Using PBE in SIESTA, we searched for the pressure giving a volume per atom of 10.98 Å³ for MgNi3C (Pm-3m), to within 0.03 Å³. Only the settings 0, 3, 6 and 12 GPa were accessible to the calculations.

The first run, at 0 GPa, gave 11.16 Å³. The value was too high. Since pressure lowers the volume per atom, the next run used 6 GPa, which gave 10.81 Å³. A linear estimate from the last two runs put the target near 3.1 GPa, so we ran at 3 GPa, the closest setting available. It gave 10.96 Å³. This met the target of 10.98 Å³ within the tolerance after three runs in total.